For AlF3 (ReO3 type), the strain along [001] under uniaxial stress is sought that brings the density to 2.880 g/cm³, within 0.007 g/cm³, using PET-OMat-S calculations in UPET. No setting other than -1.5, 0, +1.5 and +3 % can be run.

At +3 %, the first run yields 2.828 g/cm³. It is known that stretching a crystal usually lowers its density. The value so far is too low, so the search continues with +1.5 %, which yields 2.862 g/cm³.

That moved toward the target but fell short, so the search continues to 0 %, which gives 2.895 g/cm³. No available setting reaches 2.880 g/cm³ within tolerance. The target lies between the results for 0 % and +1.5 %, and 0 % is the closer, at 2.895 g/cm³. A linear estimate places the target at about +0.7 %.